A wanted minimum direct gap among crystals that contain arsenic

A minimum direct gap of 2.07 eV is wanted, within 0.05 eV. The candidates are 12 crystals that contain arsenic. Each is calculated in turn, with G0W0@PBE in VASP. For the structures, an earlier relaxation with r2SCAN was used. Known values of mean atomic mass are given for all candidates in the following table.

\begin{tabular}{lrr}
\hline
candidate & structure & mean atomic mass (u) \\
\hline
Al2AsP & Pmn2\_1 & 40 \\
B3SbAs2 & Imm2 & 51 \\
CoAsS & Pca2\_1 & 55 \\
Ga3SbAsP & Imm2 & 73 \\
Tl3AsSe3 & R3m & 132 \\
Ga2AsP & Pmn2\_1 & 61 \\
Al4As3P & Pmm2 & 45 \\
Li3As & P6\_3/mmc & 24 \\
In3AsP2 & Imm2 & 80 \\
Al4AsP3 & Amm2 & 34 \\
CoAsS & P2\_13 & 55 \\
Al3InAs4 & P-43m & 62 \\
\hline
\end{tabular}

The choice is guided by earlier results for crystals that contain arsenic. In these, a higher mean atomic mass mostly went with a smaller minimum direct gap.

A first calculation is made for CoAsS (P2_13). It gives 1.42 eV.

The value is too low. The next candidate, Li3As, has a lower mean atomic mass (24 u). For it, 2.69 eV is obtained.

The target is placed at a mean atomic mass of about 39 u by a straight line. The nearest candidate left is Al2AsP, with 40 u. It gives 2.07 eV.

This is the crystal that was looked for, and the search ends.